### Finding the shear strain between [0001] and [1-100] at which GaAs (wurtzite) reaches a target mean nearest-neighbour distance

At which shear strain between [0001] and [1-100] does the mean nearest-neighbour distance of GaAs (wurtzite) reach 2.433 Å, within 0.001 Å? This section answers the question with PBEsol+D3(BJ) calculations in SIESTA. Calculations are available only at 0, +1.8, +3.6 and +5.4 %.

The initial run is made at +5.4 % and gives 2.430 Å.

A value that is too low at the extreme setting of the range leaves only one direction open. The search continued with +3.6 % and obtained 2.433 Å. The result is close enough to 2.433 Å to lie within the tolerance, so the search stops here.